**A crystal with the wanted shear modulus among crystals of space group Pm-3m**

We search 13 crystals of space group Pm-3m for one with a shear modulus of 71.6 GPa, give or take 3.0 GPa, running rigid-ion Morse in LAMMPS for one candidate at a time. Earlier calculations supply the mean nearest-neighbour distance of the candidates. They appear in the following table.

```
candidate    mean nearest-neighbour distance (Å)
Sr3ZnO4                                   2.5011
ZnNi3O4                                   2.0922
Ca3ZnO4                                   2.3398
Ba3MgO4                                   2.6633
CaZn3O4                                   2.1975
MgNi3O4                                   2.1009
Mg3ZnO4                                   2.1112
Ba7CaZr8O24                               2.2650
BaMg3O4                                   2.3702
Sr3MgO4                                   2.5005
Ba7CaSn8O24                               2.2229
SrMg3O4                                   2.2880
MnZn3O4                                   2.1194
```

For crystals of space group Pm-3m, earlier results link a larger mean nearest-neighbour distance to a lower shear modulus in most cases. That guides which candidate comes next.

First candidate: ZnNi3O4. Its shear modulus comes out at 116.4 GPa.

Since the value is too high, we try Ca3ZnO4, which has a larger mean nearest-neighbour distance (2.3398 Å). Result: 70.6 GPa.

This crystal fits 71.6 GPa, so the search closes after two runs.